**Which of the crystals of space group P-4m2 had the wanted band gap**

Which of 12 crystals of space group P-4m2 had a band gap of 0.6 eV, within 0.1 eV? The band gap was calculated for one candidate at a time with WC in GPAW.

The known mean atomic mass of the candidates is shown in the following table.

| candidate | mean atomic mass (u) |
|---|---|
| AlInAs2 | 72.91 |
| HfSnO4 | 60.20 |
| Cu2ICl | 72.36 |
| MgZnS2 | 38.45 |
| SiGe2Sn | 73.01 |
| Si3Ge | 39.22 |
| GaAlN2 | 31.18 |
| SiGeSn2C4 | 48.27 |
| Al2AsP | 39.96 |
| Hg2SeS | 128.05 |
| Ge3Sn | 84.15 |
| GeSnC2 | 53.84 |

For crystals of space group P-4m2, earlier results suggested that a higher mean atomic mass usually meant a smaller band gap, so the search followed that lead.

1. First came MgZnS2, and its band gap turned out to be 2.5 eV.
2. The value was too high, pointing to a higher mean atomic mass. The next candidate, Ge3Sn with 84.15 u, gave 0.0 eV.
3. A linear estimate from the last two results pointed to a mean atomic mass of roughly 73.18 u. The closest candidate left was SiGe2Sn (73.01 u), which gave 0.0 eV.
4. The value was too low, pointing to a lower mean atomic mass. The next candidate, GeSnC2 with 53.84 u, gave 1.3 eV.
5. According to a linear estimate, the target corresponded to a mean atomic mass of about 64.16 u. The best match left was HfSnO4, at 60.20 u, giving 1.9 eV.
6. The result for HfSnO4 moved away from the target, against the rule of thumb, so the mean atomic mass was not all that counted. The search went on. With the result too high, the next pick was AlInAs2, whose mean atomic mass was higher at 72.91 u. It gave 0.6 eV.

The match was close enough to 0.6 eV, and the search among the crystals ended with this one.